The task in this entry is to find, among 10 crystals that contain vanadium, one whose longitudinal speed of sound is 7.06 km/s within 0.10 km/s. Each candidate is calculated separately with r2SCAN in the unnamed code. For each candidate, the table gives its volume per atom from earlier calculations.

```
candidate   structure  volume per atom (Å³)
ScVPb2O6         Amm2                13.720
Hf2VCN2          P3m1                10.928
Li3VS4          P-43m                26.086
TaVRuW          F-43m                15.038
HfVMo2           P2/m                16.265
VRh3       Cu3Au type                13.434
VO              Pm-3m                 9.827
VWGe             I4mm                14.441
TaVC             P3m1                12.357
Ta5V3N8          Amm2                 9.888
```

Among crystals that contain vanadium, a larger volume per atom has mostly gone with a lower longitudinal speed of sound in earlier results. I let this guide which candidate to try.

The first candidate is ScVPb2O6, and its longitudinal speed of sound comes out as 4.23 km/s. Since the result lies below the target, I choose a candidate with a smaller volume per atom. It is VO (9.827 Å³), and the result is 9.45 km/s. Drawing a straight line through the two latest results, I expect the target at a volume per atom of roughly 11.609 Å³. Among those left, Hf2VCN2, at 10.928 Å³, is nearest, and I obtain 6.54 km/s. A straight line through the last two results puts the target at a volume per atom of about 10.731 Å³. Of the candidates left, Ta5V3N8 comes nearest with 9.888 Å³, and it gives 7.28 km/s. After four runs, I have not found a suitable crystal. The results and the search rule place the volume per atom of the wanted crystal between 9.888 Å³ and 10.928 Å³, and no candidate left untried lies in that interval. The nearest value I obtained was 7.28 km/s, for Ta5V3N8.